### Control of the maximum zone-centre phonon frequency without LO shift of ZnTe (zinc blende) through the pressure

This section determines the pressure at which ZnTe (zinc blende) has a maximum zone-centre phonon frequency without LO shift of 206.21 cm⁻¹, to within 1.00 cm⁻¹, using PBEsol calculations in VASP 6.6.1. Only a fixed set of settings could be run, namely 0, 1.5, 3 and 4.5 GPa.

A first run at 0 GPa resulted in 182.14 cm⁻¹. Since the first result, taken at the outermost setting, was too low, only one direction was left to explore. The next run used 3 GPa and returned 199.17 cm⁻¹. According to a linear estimate, the target lies at about 4.2 GPa. The run at 4.5 GPa, as close to this as the settings allow, gave 206.17 cm⁻¹. This falls within the tolerance, and the search was complete.